To locate the biaxial strain in the (001) plane at which Si (diamond) attains a minimum direct gap of 2.585 eV within 0.006 eV, we performed rVV10 calculations in Quantum ESPRESSO at several settings. Within the present set of calculations, the setting can take only the values -2.4, -1.6, -0.8 and 0 %, and values in between are not accessible.

At 0 %, the starting point of the search, the result is 2.619 eV. The extreme setting used in the first run produced a value that was too high, which leaves only one side of the range open. The run with -0.8 % follows and gives 2.588 eV. With this value inside the tolerance, the search is complete after two runs.